Calculations with r2SCAN in the unnamed code were run for Al2In3As5 (R3m) to find the biaxial strain in the (0001) plane giving a density of 4.77 g/cm³, within 0.01 g/cm³. The available settings were -1, 0, +1 and +2 %, and no runs were made at other values.

A first run was made at 0 %. It gave 4.91 g/cm³.

Because stretching a crystal usually lowers its density, a value that was too high pointed towards +1 %. The run at +1 % gave 4.84 g/cm³.

The last two runs, joined by a straight line, pointed to about +2.0 %. The next run was therefore made at +2 %, the nearest available setting, and gave 4.77 g/cm³.

This met the requirement, and no further runs were made.